## Matching a set formation energy within crystals of space group P-31m

Target: a formation energy of −0.6407 eV/atom, give or take 0.0400 eV/atom. Candidates: 9 crystals of space group P-31m. Method: PBE in CP2K 2026.2, one crystal per run. Known mean nearest-neighbour distances of the candidates, from earlier calculations:

| candidate | mean nearest-neighbour distance (Å) |
|---|---|
| CrIn2O6 | 1.9365 |
| PbSb2O6 | 2.1214 |
| Nb6C5N | 2.2371 |
| Ta2N | 2.1488 |
| CrP2O6 | 1.7759 |
| PbAs2O6 | 1.9533 |
| AlGaIn2O4 | 2.0496 |
| V6PN2 | 2.0378 |
| Nb2N | 2.1649 |

The choice is guided by earlier results for crystals of space group P-31m, in which a larger mean nearest-neighbour distance mostly meant a higher formation energy.

First candidate: Nb2N. Its formation energy comes out at −0.9897 eV/atom.

Since that is too low, we pick a crystal with a larger mean nearest-neighbour distance, namely Nb6C5N at 2.2371 Å. It gives −0.6191 eV/atom.

That settles it. This crystal is the one looked for.